Which of 10 films that contain molybdenum has a density of states near the Fermi level of 0.63 states/eV per atom, within 0.01 states/eV per atom? The density of states near the Fermi level is calculated for one candidate at a time with PBE in the unnamed code.

The mean nearest-neighbour distance of each candidate is known from earlier calculations and is listed in the table below.

\begin{tabular}{lrrr}
\hline
candidate & crystal structure & film & mean nearest-neighbour distance (Å) \\
\hline
VMo3Si2Ge2(100) & – & 10 Å, V at the surface & 2.5042 \\
TaW2Mo4(001) & – & 10 Å, Ta at the surface & 2.6629 \\
Ni6MoSi6(10-11) & P6/mmm & 7.4 Å & 2.3323 \\
TiMoN2(11-20) & P6\_3/mmc & 7.2 Å & 2.0333 \\
W3Mo(010) & Cmmm & 9.0 Å & 2.6851 \\
CoMo2S4(110) & C2/m & 9.2 Å & 2.3001 \\
FeMoAs2(100) & Pmn2\_1 & 5.0 Å & 2.3133 \\
Nb3W4Mo11(100) & – & 8 Å, W at the surface & 2.5819 \\
WMoN(110) & Imma & 7.5 Å & 2.0319 \\
IrMoO5(010) & Amm2 & 5.9 Å & 1.8901 \\
\hline
\end{tabular}

The choice of candidates is guided by a trend seen in earlier results for films that contain molybdenum: where the mean nearest-neighbour distance is larger, the density of states near the Fermi level is mostly higher as well. FeMoAs2(100) is calculated first, and its density of states near the Fermi level is 0.58 states/eV per atom. The result lies below the target, which points to a larger mean nearest-neighbour distance. The next candidate is Ni6MoSi6(10-11), with 2.3323 Å, and it gives 0.62 states/eV per atom. This value satisfies the tolerance, and the search among the crystals stops with this one.